The biaxial strain in the (001) plane is sought at which the band gap of AlGa2As3 (I-4m2) reaches 0.89 eV, within 0.02 eV. This is answered by calculations with PBEsol in VASP. Only the settings -2.4, -1.2, 0, +1.2 and +2.4 % are available for runs.

The starting point is 0 %. There, 0.83 eV is found. This is too low. From one run, the direction is not known. So a second run is made at +2.4 %. It gives 0.50 eV.

The wrong way was taken. The search turns back, to -1.2 %. There, 0.89 eV is found. With this, the tolerance is met after three runs. No further runs are made.